This section describes how I searched for the pressure at which the effective electron mass of SiS2 (Ibam) equals 0.504 mₑ within 0.020 mₑ, with calculations at the PBE+D3(BJ) level in VASP. Only 0, 2, 4 and 8 GPa can be used as settings.

At 0 GPa, the first calculation yields 0.904 mₑ. First run: an extreme setting, and the value is too high. There is nothing further out in that direction, so the search moves the other way. 2 GPa gives 0.722 mₑ. A linear estimate from the last two points gives about 4.4 GPa, so I chose the nearest available setting, 4 GPa. This yields 0.609 mₑ. Since the last step did not go far enough, I moved on to 8 GPa and obtained 0.516 mₑ. The value is within the tolerance, so the search was complete after four runs.

Below, each run mentioned in the text appears in the order in which I performed it.

```
pressure (GPa),electron mass (mₑ)
0,0.904
2,0.722
4,0.609
8,0.516
```